Selection of a crystal with a chosen elastic constant C44 from crystals of space group P3m1 that contain molybdenum

The goal is a crystal with an elastic constant C44 of 51 GPa, within 3 GPa, from among 13 crystals of space group P3m1 that contain molybdenum. Each candidate is computed separately using SevenNet-l3i5 in SevenNet.

Earlier calculations give the formation energy for every candidate. The values are as follows.

| candidate | formation energy (eV/atom) |
|---|---|
| HfMoC | -0.4503 |
| TiMoC | -0.5279 |
| TaMoAsC | -0.1805 |
| Mo2GeSn | 0.3221 |
| CrW3MoN5 | -0.2793 |
| NbMoN | -0.4547 |
| VMoN2 | -0.7633 |
| Ti2NbMoN4 | -1.1061 |
| Ti3Al2Mo3C4 | -0.5134 |
| TiAl2Mo3C2 | -0.3676 |
| TiNbCo8Mo2 | -0.2011 |
| TaMoN | -0.5099 |
| TaVMoC3 | -0.3262 |

Earlier results for crystals of space group P3m1 that contain molybdenum show that those with a higher formation energy mostly have a lower elastic constant C44. This guides the choice.

TiAl2Mo3C2 is calculated first and gives an elastic constant C44 of 66 GPa. A value above the target calls for a higher formation energy. The choice is TiNbCo8Mo2, whose formation energy is -0.2011 eV/atom, and its result is 51 GPa. The result matches the target of 51 GPa within the tolerance. This crystal is the one looked for.